Objective: the biaxial strain in the (0001) plane at which Ga3InSe3S (P3m1) has a density of 5.11 g/cm³, to within 0.01 g/cm³. Method: PET-MAD-S 1.6+D3(BJ) as implemented in UPET. Calculations are available only at the following settings: -1.6, -0.8, 0, +0.8 and +1.6 %.

The first setting, +1.6 %, yields 4.88 g/cm³. The result so far is too low. Given that stretching a crystal usually lowers its density, 0 % is chosen next and yields 4.99 g/cm³. The linear estimate is -1.75 %. The nearest setting, -1.6 %, is calculated next and gives 5.11 g/cm³. With this result inside the tolerance, the search concludes after three runs.